For SnSeS (P3m1), we seek the number of layers that yields a minimum direct gap of 0.9 eV to within 0.1 eV, by means of LDA calculations in GPAW. The geometries used here were obtained from earlier relaxations with r2SCAN+D3(BJ). Runs are available exclusively at 1, 2, 3 and 5 layers, and no intermediate settings were examined.

Starting at 2 layers, we obtain 1.1 eV.

The value is too high. Since one run alone does not show which way to proceed, a further run is made at 1 layer, which yields 1.3 eV.

The direction of the last step was incorrect. Reversing to 3 layers gives 0.9 eV.

The target is reproduced within the tolerance, and the search terminates at this point.